# Tuning the minimum direct gap of ZnHg2SeS2 (P3m1) through the thickness of a film with (11-20) faces

The aim of this part of the work was to locate the thickness of a film with (11-20) faces for which the minimum direct gap of ZnHg2SeS2 (P3m1) equals 1.268 eV within a tolerance of 0.040 eV. The calculations were carried out with r2SCAN+D3(BJ)-ATM in the unnamed code. All calculations were performed on structures that had previously been relaxed with PBE. Since runs are possible only at 4.2, 6.2, 8.3 and 10.4 Å, the answer is restricted to these values.

Starting at 10.4 Å, we obtain 1.038 eV.

With the first run at the edge of the range giving too low a value, the search could continue in one direction only, and the run at 6.2 Å then gave 1.427 eV.

Since the target falls between the values obtained at 6.2 Å and 10.4 Å, we chose 8.3 Å, which lies between them, and obtained 1.264 eV.

The result is thus within the tolerance, and the search concluded after three runs in total.

The runs described above are summarized in the following table in the sequence in which they were made.

| thickness (Å) | minimum direct gap (eV) |
|---|---|
| 10.4 | 1.038 |
| 6.2 | 1.427 |
| 8.3 | 1.264 |